To find a crystal with a volume per atom of 16.00 Å³, within 0.60 Å³, among 9 crystals of space group I-42d, the candidates are calculated successively with AM05 in VASP 6.6.1.

Known values of the mean atomic mass for all candidates are collected in the table below.

```
candidate  mean atomic mass (u)
SiO2                      20.03
AlAgTe2                   97.51
SnSe2                     92.22
CdGeAs2                   83.72
ScCuS2                    43.16
MgSiP2                    28.58
AlAgS2                    49.74
GeS2                      45.58
LiAlO2                    16.48
```

Earlier results for crystals of space group I-42d show that those with a higher mean atomic mass mostly have a larger volume per atom, and this guides the choice of candidates.

1. AlAgTe2 is calculated first and gives 30.21 Å³.
2. Since the value exceeds the target, the next candidate should have a lower mean atomic mass. The choice falls on MgSiP2 (28.58 u), which gives 20.78 Å³.
3. The result lies above the target. A candidate with a lower mean atomic mass is therefore selected, namely LiAlO2, at 16.48 u, and its calculation yields 10.23 Å³.
4. On a linear estimate, the target should be met at a mean atomic mass near 23.10 u. SiO2, with a mean atomic mass of 20.03 u, is the nearest of the remaining crystals and gives 15.71 Å³.

This crystal thus satisfies the criterion, and the search ends here.